Calculations with PET-OMat-S in UPET 0.3.1 were performed for one candidate at a time, in order to identify among 14 crystals of space group I-4m2 that contain palladium one whose elastic constant C13 is 88 GPa, within 4 GPa.

Earlier calculations have provided the formation energy for each candidate. These values are given below.

```
candidate  formation energy (eV/atom)
LaCoPdSi2                       -0.78
ZrFePdSi2                       -0.68
TiFePdSi2                       -0.46
ZrPdRuSi2                       -0.77
Ni2PdPt                         -0.03
HfFePdSi2                       -0.61
PdPtGe                          -0.44
Ni2AuPd                          0.05
CoNi2Pd                          0.04
FePdB2                          -0.13
MnFePd2                         -0.08
HfPdRuSi2                       -0.70
CoPdB2                          -0.12
SrZnPdGe2                       -0.55
```

Earlier results for crystals of space group I-4m2 that contain palladium show that those with a higher formation energy mostly have a higher elastic constant C13. This relation was used to guide the choice of candidates.

The first candidate is CoNi2Pd, whose elastic constant C13 was calculated as 136 GPa.

As the value exceeded the target, PdPtGe, whose formation energy is lower at -0.44 eV/atom, was calculated next and gave 136 GPa.

This result is too high, so a candidate with a lower formation energy was taken next: LaCoPdSi2, with a formation energy of -0.78 eV/atom. It gave 89 GPa.

The result matches the target of 88 GPa, and the search among the crystals was ended.